Finding the share of Se replaced by S at which ZnSe (zinc blende) reaches a set maximum zone-centre vibration frequency

Question: at which share of Se replaced by S does the maximum zone-centre vibration frequency of ZnSe (zinc blende) reach 290.15 cm⁻¹, within 3.00 cm⁻¹? I answer it with PET-OMAD-S calculations in UPET. My calculations are restricted to 0, 25, 50, 75 and 100 %, so the answer has to come from those runs.

The first setting I try is 25 %. Result: 285.07 cm⁻¹. The value is below the target, but one point is not enough to know which way to go. At 75 % I get 308.41 cm⁻¹.

The target is bracketed by 25 % and 75 %. Next run at 50 %: 299.52 cm⁻¹. No setting reaches 290.15 cm⁻¹ within the tolerance. The neighbouring settings 25 % and 50 % give results on either side of it, but neither is close enough. The closest is 25 %, at 285.07 cm⁻¹. A straight line between the two results reaches 290.15 cm⁻¹ at about 34 %.

The table below gives every run in the order it was made.

```
share replaced (%)	max. vibration at Γ (cm⁻¹)
25	285.07
75	308.41
50	299.52
```